This section identifies a crystal among 11 crystals that contain oxygen whose bulk modulus equals 36 GPa within 3 GPa. Each candidate is calculated in turn with PBEsol in the unnamed plane-wave code. Earlier calculations provide the formation energy of each candidate, listed in the following table.

\begin{tabular}{lr}
\hline
candidate & formation energy (eV/atom) \\
\hline
ZnCd2O3 (Cmc2\_1) & -1.166 \\
LuWO4 (Cmmm) & -2.647 \\
BaSrTi2O6 (R3m) & -3.235 \\
ScAlIn2O6 (C2/m) & -2.394 \\
La2ScInO6 (P2\_1/c) & -3.087 \\
Y3NbO7 (Cmcm) & -3.406 \\
InPO4 (I4\_1/amd) & -2.041 \\
Y2CuO4 (I4/mmm) & -2.765 \\
Pb2TeO5 (C2/m) & -1.034 \\
SnSiO4 (F-43m) & -2.008 \\
Y2ScAlO6 (C2/m) & -3.473 \\
\hline
\end{tabular}

The choice of candidates follows a trend seen in earlier results for crystals that contain oxygen. In these, a higher formation energy usually comes with a lower bulk modulus.

La2ScInO6 comes first, with a calculated bulk modulus of 160 GPa.

The value exceeds the target. We therefore choose Pb2TeO5, whose formation energy is higher at -1.034 eV/atom, and obtain 37 GPa.

With this result inside the tolerance, the search identifies this crystal and concludes after two runs.